Goal: a minimum direct gap of 0.43 eV ± 0.07 eV among 9 crystals that contain antimony. Candidates are calculated one by one (PBE, FLEUR MaX-R8.1). Candidates with their known mean atomic mass:

```
candidate            mean atomic mass (u)
Na2Sr6BiSbO12 (R-3)                 49.75
BaSrMg4Sb4 (P-3m1)                  80.92
K2Sn2SbAs (P3m1)                    85.38
KNa2SbI6 (P4/m)                     96.82
Sr4Sb2O (I4/mmm)                    87.14
HgSb4 (P2_1/c)                     137.53
Sr2AlSbO6 (Fm-3m)                   42.00
LiSbO2 (Pmma)                       40.17
Zr2Co2SbP (R3m)                     75.51
```

Earlier results for crystals that contain antimony show that those with a higher mean atomic mass mostly have a smaller minimum direct gap. This guides the choice.

For BaSrMg4Sb4, tried first, the minimum direct gap comes out at 1.41 eV.

Above the target, so a higher mean atomic mass is needed: KNa2SbI6, at 96.82 u, gives 0.46 eV.

The result meets 0.43 eV within the tolerance, and this crystal is the one looked for.